## Which biaxial strain in the (001) plane gives SiGe (Cm) the wanted density

The goal is the biaxial strain in the (001) plane that brings the density of SiGe (Cm) to 3.87 g/cm³, with a tolerance of 0.01 g/cm³. The runs use r2SCAN+rVV10 in VASP. Our setup supports runs at 0, +1, +2 and +3 % only.

The first run, at 0 %, gives 3.93 g/cm³.

Because stretching a crystal usually lowers its density, a result that is too high points to +2 % as the next setting. That run gives 3.81 g/cm³.

The last two runs, joined by a straight line, point to roughly +1.0 %. At +1 %, the nearest available setting, the result is 3.87 g/cm³.

The result matches the target of 3.87 g/cm³ within the tolerance, and the search stops after three runs.